### Finding the biaxial strain in the (100) plane that gives BaFeCoAs2 (I-4m2) a chosen in-plane stress

At which biaxial strain in the (100) plane does the in-plane stress of BaFeCoAs2 (I-4m2) come to 3.41 GPa? The tolerance is 0.40 GPa. To answer this, I ran MACE-MPA-0 calculations in MACE. The calculations can only be done at -2.4, -1.2, +1.2 and +2.4 %.

At −1.2 %, the first run gives −1.78 GPa. So far the result is too low. Since more stretching needs more tensile stress, the next setting should be +2.4 %. The run with +2.4 % gives 3.44 GPa. This value is close enough to 3.41 GPa. No further runs are needed. Interpolation between the runs suggests that 3.41 GPa is reached exactly at about +2.38 %.